# Thickness of a film with (001) faces required for a target work function in TiSi2 (Fddd)

For TiSi2 (Fddd), runs with PBEsol in GPAW were used to locate the thickness of a film with (001) faces that gives a work function of 3.85 eV ± 0.02 eV. Calculations are available only at the following settings: 4.3, 6.4, 8.5 and 10.6 Å.

The first run, at 10.6 Å, gives 3.75 eV. A value that is too low at the outermost setting leaves only one direction open. This was the outcome of the first run, and the search continued with 8.5 Å, which gave 3.77 eV. Continuing in the same direction, the calculation at 6.4 Å gives 3.85 eV. The result is close enough to 3.85 eV, so no further runs are needed. The search took three runs.